Using VASP at the PBE level, we search for the strain along [001] under uniaxial stress that brings the uniaxial stress of Mg3N2O8 (P2_1/c) to 2.12 GPa within 0.20 GPa. Runs are available at -2, -1, +1 and +2 % and at no intermediate values.

We start at -2 % and obtain -2.34 GPa. Physical reasoning sets the next step: more stretching needs more tensile stress. As the value is too low, the search continues at -1 % and obtains -1.16 GPa.

Linear estimation from the last two points suggests about +1.8 %, so +2 % is run next, yielding 2.26 GPa. This value is within the tolerance, and the search stops here after three runs.